Searching films that contain platinum for a target density of states near the Fermi level

The aim is to find, among 14 films that contain platinum, a crystal with a density of states near the Fermi level of 0.9 states/eV per atom, accepted within 0.1 states/eV per atom. Each candidate is calculated separately with PBEsol, using VASP 6.6.1.

Before the search begins, the mean nearest-neighbour distance of each candidate is taken from earlier calculations and listed in the table that follows.

| candidate | crystal structure | film | mean nearest-neighbour distance (Å) |
|---|---|---|---|
| AuPt2(111) | – | 14 Å, Au at the surface | 2.766 |
| ZrPtSi2(100) | Pmn2_1 | 8.1 Å | 2.526 |
| PtTe(10-10) | NiAs type | 11.0 Å | 2.759 |
| NiPt2Te3(100) | C2/m | 8.3 Å | 2.507 |
| AlNi2Pt2Si3(010) | – | 11 Å, Al at the surface | 2.344 |
| Cu3Pt2(10-11) | R-3m | 9.2 Å | 2.498 |
| PrPt3(111) | Cu3Au type | 4.7 Å | 2.785 |
| HfNi2Pt2W(100) | – | 8 Å, Pt at the surface | 2.558 |
| MnCoNiPt(110) | Pmm2 | 6.4 Å | 2.465 |
| NiPtSi2(100) | Pmn2_1 | 7.0 Å | 2.303 |
| AlPt3(101) | I4/mcm | 8.9 Å | 2.660 |
| Ni3Pt2Si5(010) | – | 8 Å, Pt at the surface | 2.319 |
| NbPt2(010) | Immm | 5.9 Å | 2.741 |
| Pd2Pt(0001) | P-3m1 | 13.5 Å | 2.739 |

Among films that contain platinum, a larger mean nearest-neighbour distance has mostly gone with a higher density of states near the Fermi level in earlier results. This trend guides the choice of candidates. The first calculation is for NiPt2Te3(100). Its density of states near the Fermi level comes out as 0.5 states/eV per atom. To bring the value up, the next candidate should have a larger mean nearest-neighbour distance. The choice is HfNi2Pt2W(100), at 2.558 Å, which gives 0.9 states/eV per atom. With this result inside the tolerance, the crystal is identified, and the workflow stops after two runs.